### Locating a wanted band gap among crystals of space group P-1

The band gap of 10 crystals of space group P-1 is calculated one by one with PBEsol in GPAW until one comes within 0.10 eV of 1.00 eV. All structures used here had first been relaxed with PBE.

The following table lists the candidates and their mean atomic masses, which are already known.

```json
[
  {"candidate": "TaNbRe2Si8", "mean atomic mass (u)": 72.6},
  {"candidate": "ScAl2Ga2N5", "mean atomic mass (u)": 30.8},
  {"candidate": "TiTlAsSe5", "mean atomic mass (u)": 90.3},
  {"candidate": "RuP4", "mean atomic mass (u)": 45.0},
  {"candidate": "Ag2CO3", "mean atomic mass (u)": 46.0},
  {"candidate": "MgWH2O5", "mean atomic mass (u)": 32.2},
  {"candidate": "Pb2B2O5", "mean atomic mass (u)": 57.3},
  {"candidate": "HfSiGe2O8", "mean atomic mass (u)": 40.0},
  {"candidate": "ZrHfCoP", "mean atomic mass (u)": 89.9},
  {"candidate": "MnAlO3", "mean atomic mass (u)": 26.0}
]
```

Since earlier results for crystals of space group P-1 show that those with a higher mean atomic mass mostly have a smaller band gap, the mean atomic mass of each candidate offered a guide to where its band gap would lie. The first result is that of MnAlO3: 1.23 eV. This is above the target, and ScAl2Ga2N5 is chosen next for its higher mean atomic mass of 30.8 u. It yields 2.09 eV. Against the rule of thumb, ScAl2Ga2N5 took the result further from the target. The mean atomic mass is therefore not all that matters, and the search proceeds. With the value too high, a candidate with a higher mean atomic mass follows. Ag2CO3, whose mean atomic mass is 46.0 u, gives 1.01 eV. This crystal is the one that was looked for, and the search ends after three runs.